Locating a wanted electron affinity among films that contain antimony

One candidate at a time, revPBE calculations in SIESTA 5.4.2 give the electron affinity of 8 films that contain antimony, with the aim of reaching 3.74 eV within 0.04 eV. All structures used here had first been relaxed with PBE. For each candidate, the band gap is already known from earlier calculations and is given below.

| candidate | crystal structure | film | band gap (eV) |
|---|---|---|---|
| Ga3Sb2As(11-20) | P3m1 | 6.4 Å | 0.293 |
| Ga5Sb4As(100) | I-4m2 | 8.7 Å | 0.570 |
| Al4SbAsP2(11-20) | R3m | 4.1 Å | 1.970 |
| Al4InSb5(11-20) | R3m | 8.9 Å | 0.867 |
| Ga2SbAs(11-20) | R3m | 6.3 Å | 0.236 |
| AlGaIn2Sb4(11-20) | R3m | 11.4 Å | 0.691 |
| AlGa2Sb2As(11-20) | P3m1 | 6.5 Å | 0.254 |
| BaCd2BiSb(11-20) | P3m1 | 7.4 Å | 0.451 |

Since earlier results for films that contain antimony show that those with a larger band gap mostly have a smaller electron affinity, the band gap of each candidate offered a guide to where its electron affinity would lie.

1. Starting with Ga5Sb4As(100), the calculation gives 3.81 eV.
2. With the value too high, a candidate with a larger band gap follows. AlGaIn2Sb4(11-20), whose band gap is 0.691 eV, gives 3.72 eV.

This crystal is the one that was looked for, and the search ends after two runs.